This search seeks the pressure for which the minimum direct gap of SnPb6S7 (R-3m) equals 0.40 eV within 0.01 eV. All runs are PBE calculations in SIESTA 5.4.2. Only the settings 0, 1.5, 3 and 4.5 GPa are available for calculation.

Run 1 is at 3 GPa and gives 0.24 eV. Too low a value results. A second run at 1.5 GPa is made to find the direction and gives 0.32 eV. The last two runs, joined by a straight line, point to about 0.0 GPa. The closest available setting, 0 GPa, gives 0.40 eV. This is within the tolerance. The search is complete.